Which of 12 crystals of two elements has a volume per atom of 17.76 Å³, within 0.80 Å³? Candidates are calculated one at a time, using r2SCAN+D4 in VASP 6.6.1. Below, each candidate appears with its known mean atomic mass.

```
candidate     structure  mean atomic mass (u)
BiS2               C2/m                    91
K2O        antifluorite                    31
Cu2O       antifluorite                    48
LiCl          CsCl type                    21
Ca3Ga             Fm-3m                    47
SiO2             P3_121                    20
HgSe             P3_121                   140
SiC            wurtzite                    20
SrMg          CsCl type                    56
BN          zinc blende                    12
As2Se3             C2/m                    77
AlN         zinc blende                    20
```

For crystals of two elements, mean atomic mass and volume per atom tend to rise together. Earlier results show a higher mean atomic mass mostly paired with a larger volume per atom. This steers the choice.

Ca3Ga is calculated first. It gives 29.98 Å³.

That is too high. The next candidate has a lower mean atomic mass: BN, at 12 u. It gives 5.86 Å³.

The linear estimate calls for a mean atomic mass near 29 u. The closest remaining candidate is K2O, with 31 u. The result is 21.35 Å³.

A straight line through the last two results puts the target at a mean atomic mass of about 27 u. Of the remaining candidates, LiCl comes nearest, at 21 u. It gives 17.20 Å³.

This crystal fits the requirement. No further candidates are needed.